The question is which of 11 crystals that contain lead reaches an elastic constant C12 of 28.2 GPa within 4.0 GPa. Each candidate gets its own PBEsol calculation in VASP. Below is the formation energy of each candidate, taken from earlier calculations.

```json
[
  {"candidate": "HfSnPb2O6", "structure": "P4/mmm", "formation energy (eV/atom)": -2.05},
  {"candidate": "MgPb3Te2Se2", "structure": "R3m", "formation energy (eV/atom)": -0.57},
  {"candidate": "YGaPb", "structure": "half-Heusler", "formation energy (eV/atom)": -0.22},
  {"candidate": "Pb5TeSe4", "structure": "R-3m", "formation energy (eV/atom)": -0.50},
  {"candidate": "ZrTiPb2O6", "structure": "P4/mmm", "formation energy (eV/atom)": -2.45},
  {"candidate": "SnPb2SeS2", "structure": "I4/mmm", "formation energy (eV/atom)": -0.51},
  {"candidate": "MgPb2S3", "structure": "P-3m1", "formation energy (eV/atom)": -0.81},
  {"candidate": "YPbPS", "structure": "P4/mmm", "formation energy (eV/atom)": -1.07},
  {"candidate": "SrLi2PbH6", "structure": "P4/mmm", "formation energy (eV/atom)": -0.22},
  {"candidate": "CdPb2Se3", "structure": "P-3m1", "formation energy (eV/atom)": -0.51},
  {"candidate": "TaAlPb2O6", "structure": "Fm-3m", "formation energy (eV/atom)": -2.32}
]
```

Among crystals that contain lead, a higher formation energy has mostly gone with a lower elastic constant C12 in earlier results, so I let that guide which candidate to try.

1. The first run, on SrLi2PbH6, gives 16.8 GPa.
2. That is too low, so I take a crystal with a lower formation energy: Pb5TeSe4, with -0.50 eV/atom. It gives 25.7 GPa.

So this is the one, found after two runs.